Target: a strain normal to the plane of 1.06 % (tolerance 0.20 %) for AlN (zinc blende), adjusted through the biaxial strain in the (111) plane. Method: MEAM, LAMMPS. Calculations are available only at -2, -1, +1 and +2 %.

A first run was made at -2 %. It gives 1.87 %. The result is too high. The side of the next step is fixed by the fact that a crystal that is stretched in a plane usually gets thinner across it, and the run at -1 % gave 0.94 %. With this result inside the tolerance, the search is complete. It required two runs. The setting that would give exactly 1.06 %, interpolated between the runs, is about -1.13 %.